Runs with PBEsol in SIESTA 5.4.2 are used to find the strain along [0001] under uniaxial stress at which Mg6ZnS7 (R-3m) has a transverse strain of −0.444 %, to within 0.050 %. Calculations are available only at the following settings: -2, -1, +1 and +2 %.

The first setting tried is −1 %, and the value there is 0.234 %. It is known that a crystal that is stretched in one direction usually shrinks across it. With the current value too high, the next run therefore uses +2 % and returns −0.424 %. As this falls within the tolerance, the search is complete.